We look for the strain along [010] under uniaxial stress at which Zn2As2O7 (C2/m) has a volume per atom of 11.976 Å³, within 0.005 Å³, using r2SCAN calculations in VASP 6.6.1. Calculations are available only at the following settings: -1, 0, +1 and +2 %.

The first run, at −1 %, gives 11.907 Å³.

The value so far is too low. Since stretching a crystal usually gives it more volume, the next run moves to 0 %, which gives 11.943 Å³.

The linear estimate from the last two runs is about +0.9 %. We take +1 %, the nearest setting available, and obtain 11.976 Å³.

This lies within the tolerance of the target, so the search ends after three runs.